Among 14 crystals of space group P4/mmm, one with a density of 5.26 g/cm³, within 0.20 g/cm³, was searched for by calculating candidates one by one with PBE in VASP.

The mean atomic mass of each candidate is already known and listed below.

| candidate | mean atomic mass (u) |
|---|---|
| Zn2BeTe3 | 87.1 |
| Pb4Te3Se | 161.3 |
| CaZr | 65.7 |
| NaSc3 | 39.5 |
| BeSb | 65.4 |
| KTmI4 | 119.3 |
| SmBiH3 | 72.5 |
| CaTi | 44.0 |
| AgPdS2 | 69.6 |
| BeSO | 19.0 |
| InReS4 | 71.5 |
| Ga2SnO | 68.5 |
| GeAs5 | 74.5 |
| CaHf | 109.3 |

Earlier results for crystals of space group P4/mmm show that those with a higher mean atomic mass mostly have a higher density, and this trend guided the choice of candidates. We began with Ga2SnO, whose density comes out as 6.53 g/cm³. With the value above the target, we turned to CaTi, whose mean atomic mass is lower at 44.0 u, giving 2.86 g/cm³. From the last two results, a straight line meets the target at a mean atomic mass of roughly 60.0 u. Among those left, BeSb is nearest with 65.4 u, and its result is 5.36 g/cm³. This crystal is therefore the one sought, and the search ended after three runs.